There are 9 crystals of four elements to choose from. We want a band gap of 5.3 eV, with a tolerance of 0.1 eV. VASP 6.6.1 computes one candidate at a time with r2SCAN0. The geometry of each crystal was first relaxed with r2SCAN. We already know the mean atomic mass of every candidate. The table lists these values.

| candidate | mean atomic mass (u) |
|---|---|
| BaZr2PbO6 (P4mm) | 62 |
| KAs4ClO6 (P6/mmm) | 39 |
| Al2GaInSb4 (P-4m2) | 91 |
| CaAu2SiS4 (I222) | 74 |
| KAs4BrO6 (P6/mmm) | 43 |
| NaAgGeS3 (P2_1) | 50 |
| Hf2GeSnO8 (Pmmm) | 56 |
| KAs4IO6 (P6/mmm) | 47 |
| ZrTi2GeO8 (Pm) | 32 |

For crystals of four elements, mean atomic masses and band gaps mostly move in opposite directions in earlier results. So a higher mean atomic mass points to a smaller band gap. The choice follows this rule.

KAs4ClO6 is calculated first. Its band gap is 5.7 eV.

The result lies above the target. So we move to a higher mean atomic mass. KAs4BrO6, with 43 u, gives 5.3 eV.

This crystal fits. The search is complete after two runs.